I looked among 11 point defects in crystals that contain nitrogen for a change in volume per atom of 4.2 %, within 0.2 %. The change in volume per atom was calculated for one candidate after another, with MACE-MPA-0 in MACE.

The table below lists the distance to the site's neighbours of each candidate, taken from earlier calculations.

| candidate | crystal structure | defect | mean distance to neighbours (Å) |
|---|---|---|---|
| NbCrN | P4/nmm | Mo-doped, cell of 24 atoms | 2.10 |
| Sc2GaN3 | Immm | S-doped, cell of 30 atoms | 2.44 |
| Si3N4 | P6_3/m | 3.12% O | 1.82 |
| Ti4BS2N | P-3m1 | As-doped, cell of 32 atoms | 2.43 |
| Sc3AlN4 | Pm-3m | S-doped, cell of 32 atoms | 2.38 |
| NbVN2 | Pmm2 | 12.5% Sb | 2.33 |
| Si3Ge3N8 | R-3m | Ga-doped, cell of 28 atoms | 2.01 |
| Zr4HfCN4 | R3m | 25% P | 2.61 |
| TaWN2 | Pmm2 | 12.5% Hf, +1% biaxial strain in the (010) plane | 2.24 |
| ZnSiN2 | Pna2_1 | 12.5% Ga | 1.93 |
| GaInSbN | R3m | Cd-doped, cell of 28 atoms | 2.19 |

I relied on a trend seen in earlier results for point defects in crystals that contain nitrogen: where the distance to the site's neighbours is larger, the change in volume per atom is mostly larger as well.

My first calculation was for Zr4HfCN4 with 25% P. The result is 8.8 %.

Too high, so I looked for a smaller distance to the site's neighbours and took TaWN2 with 12.5% Hf (2.24 Å). The result is 0.9 %.

A straight line through the last two results puts the target at a distance to the site's neighbours of about 2.39 Å. Of the remaining candidates, S-doped Sc3AlN4 comes closest (2.38 Å), and it gives 3.2 %.

A straight line through the last two results puts the target at a distance to the site's neighbours of about 2.44 Å. Of the remaining candidates, S-doped Sc2GaN3 comes nearest, at 2.44 Å. It gives 4.2 %.

So this is the crystal that the search was meant to find, reached after four runs.